## Matching a wanted Debye temperature among crystals that contain gallium

Our goal is a crystal with a Debye temperature of 383.98 K, within 10.00 K, among 13 crystals that contain gallium. With PET-OMat-S in UPET, we calculate one candidate at a time until we find one. To guide the choice, the table below lists the mean atomic mass of each candidate, which is already known.

| candidate | mean atomic mass (u) |
|---|---|
| AlGaIn2Se4S2 (P1) | 70.6 |
| Al2Ga2As3P (Fmm2) | 56.1 |
| Ga3SbAs2 (P3m1) | 80.1 |
| Y2ScGaN4 (P-42m) | 43.6 |
| ScGa3In2N6 (Cm) | 47.3 |
| VGaO4 (C2/m) | 30.8 |
| Al3Ga4N7 (R3m) | 32.7 |
| GaIn3N4 (Amm2) | 58.8 |
| GaIn2N3 (I4/mmm) | 56.9 |
| AlGa4As5 (Cm) | 68.0 |
| Al2GaIn2P5 (Cm) | 50.8 |
| GaFe2N3 (Imm2) | 37.2 |
| Ga4Au (Ccce) | 95.2 |

Among crystals that contain gallium, earlier results show that the Debye temperature is mostly lower when the mean atomic mass is higher, which gives us a sensible order in which to test the candidates. Our first choice is Y2ScGaN4. Its Debye temperature is 406.66 K. Because the value is above the target, we look for a higher mean atomic mass and take Al2GaIn2P5 (50.8 u). Its result is 385.86 K. With this result the search is over, because this crystal is the one being sought.